We look for a band gap of 3.735 eV, within 0.100 eV, among 16 crystals that contain aluminium. Each candidate is calculated separately. The method is LDA, the program GPAW 26.7.0. Before these calculations, all structures had been relaxed with PBE.

The known values of the mean atomic mass are these:

| candidate | mean atomic mass (u) |
|---|---|
| Al2Ga2AsP2N (Cm) | 43 |
| TiAl4Mo (Amm2) | 42 |
| Li2AlGaO4 (C222_1) | 22 |
| LaScAl2O6 (P4/mmm) | 33 |
| Sc2AlInO6 (R3) | 33 |
| Al3InAs2P2 (Pm) | 51 |
| Al10NiMo (P312) | 35 |
| Al3GaIn2N6 (Cm) | 39 |
| Al2InN3 (Cm) | 35 |
| AlIn3Sb4 (P-43m) | 107 |
| AlGa3Sb4 (Cm) | 90 |
| Nb2AlCo (F-43m) | 68 |
| Al2Ga2InAs2P3 (Cm) | 55 |
| AlInCu2Au2 (P-6m2) | 110 |
| RbAlO2 (Fd-3m) | 36 |
| Al5InP6 (Cm) | 36 |

Earlier results for crystals that contain aluminium show a pattern. Those with a higher mean atomic mass mostly have a smaller band gap. We use this to choose the next candidate.

1. First we calculate Al10NiMo. Its band gap is 0.000 eV.
2. The value is below the target. Next comes Li2AlGaO4, whose mean atomic mass is lower at 22 u. The result is 3.722 eV.

The result is close enough to 3.735 eV, and the search stops here.